On the strain along [001] under uniaxial stress required for a target birefringence in BN (zinc blende)

This section determines the strain along [001] under uniaxial stress at which the birefringence of BN (zinc blende) reaches 0.0126, within 0.0020. The answer is obtained from r2SCAN+D3(BJ) calculations in the unnamed plane-wave code. The available runs are restricted to the settings -1, 0, +1 and +2 %.

The initial run is made at 0 % and gives 0.0000. The value is too low, but one run alone does not indicate the direction of change, so a second run follows at -1 %, giving -0.0123. Drawing a straight line through the two most recent results gives about +1.0 % for the target. The run at +1 %, the nearest available setting, gives 0.0125. With this result the target of 0.0126 is met within the tolerance, and the search ends.